Runs with PBE in the unnamed plane-wave code determine at which biaxial strain in the plane normal to [111] the volume per atom of ZnCu (CsCl type) equals 12.85 Å³, within 0.03 Å³. For this question, the workflow performs runs at -1.25, -0.42, 0 and +0.42 % and at no intermediate setting.

Starting at 0 %, the calculation gives 13.02 Å³. The current result is too high, and stretching a crystal usually gives it more volume. The next run therefore uses -1.25 % and yields 12.78 Å³. With the target bracketed by -1.25 % and 0 %, the next setting is -0.42 %, which gives 12.94 Å³. The search ends without a match. -1.25 % and -0.42 % are adjacent settings whose results enclose the target of 12.85 Å³, but neither lies within the tolerance. The best result comes from -1.25 %, which gives 12.78 Å³. Interpolating linearly, the target corresponds to about -0.89 %.